# Selection of a crystal by ionisation energy from films that contain oxygen

Calculations with PBE in CP2K were made for one candidate after another, to find among 9 films that contain oxygen one with an ionisation energy of 6.757 eV within 0.090 eV. The following table gives the mean nearest-neighbour distance of the candidates, as found in earlier calculations.

```
candidate,crystal structure,film,mean nearest-neighbour distance (Å)
Si5S2O8(001),–,"9 Å, S at the surface",1.67
SnSiO4(010),Cmmm,6.4 Å,1.87
ScGaO3(100),C2/m,6.3 Å,1.91
HfO2(100),I4_1/amd,7.9 Å,1.98
ZrHfO4(010),Cmmm,6.9 Å,2.00
CaHfTeO2(100),I4mm,7.6 Å,2.24
ScAlO3(001),Pnma,5.0 Å,1.89
SiO2(110),rutile,9.0 Å,1.75
La2O3(0001),P-3m1,18.1 Å,2.45
```

For films that contain oxygen, earlier results showed that the ionisation energy was mostly lower where the mean nearest-neighbour distance was larger. The search made use of this.

1. CaHfTeO2(100) was calculated first and gave 2.955 eV.
2. Since the value was below the target, the search moved to a smaller mean nearest-neighbour distance with Si5S2O8(001), at 1.67 Å, which gave 6.881 eV.
3. The linear estimate from the last two results pointed to a mean nearest-neighbour distance of about 1.69 Å, and SiO2(110), whose mean nearest-neighbour distance was 1.75 Å, came closest of the remaining crystals. It gave 7.867 eV.
4. SiO2(110) did not follow the expected trend. Its result lay further from the target, showing that more than the mean nearest-neighbour distance mattered, and the search continued from there. Since the value was above the target, the search moved to a larger mean nearest-neighbour distance with ScGaO3(100), at 1.91 Å, which gave 6.747 eV.

This crystal met the tolerance, and the search stopped after four runs.